Search over biaxial strain in the (010) plane for a specified mean nearest-neighbour distance of TaReMo2S8 (Pmm2)

We require the biaxial strain in the (010) plane that brings the mean nearest-neighbour distance of TaReMo2S8 (Pmm2) to 2.4036 Å (tolerance 0.0010 Å). Runs were made with VASP 6.6.1 at the PBE+D3(BJ) level. For this study, calculations are possible at -1, 0, +1 and +2 % and at no other setting.

Starting at 0 %, the value obtained is 2.4003 Å. The result stands too low, and stretching a crystal usually moves its atoms apart. On that basis +2 % is chosen next and gives 2.4133 Å.

The target lies between the results at 0 % and +2 %, so the next run was at +1 %, between them. It gives 2.4066 Å. Neither 0 % nor +1 % gives a result within tolerance, although the target of 2.4036 Å lies between them and no setting sits between the two. The closer of the pair is +1 %, with 2.4066 Å. Interpolating linearly gives an estimate of about +0.5 %.

A complete record of the runs, in order of execution, is given in the table below.

| strain (%) | mean nearest-neighbour distance (Å) |
|---|---|
| 0 | 2.4003 |
| 2 | 2.4133 |
| 1 | 2.4066 |